Suppose we want the ionisation energy of Bi2S3 (single layer) to be 6.82 eV, give or take 0.01 eV. What biaxial strain in its plane is needed? Calculations with HSE06@PBE, using GPAW, will tell us. A separate method, PBEsol, was used to relax the crystal structures before these calculations were run. We are limited to a fixed set of settings here, namely 0, +1.2, +2.4 and +3.6 %, so no other values can be chosen.

Our first calculation is at 0 %. The result is 6.77 eV. Because the first run was already at an extreme setting and came out too low, only settings in the other direction remain. We therefore move to +2.4 %, which gives 6.86 eV. If we draw a straight line through the last two results, it meets the target at roughly +1.3 %. We therefore run at +1.2 %, the closest available setting, and get 6.82 eV. That is close enough to the target of 6.82 eV, and we can stop.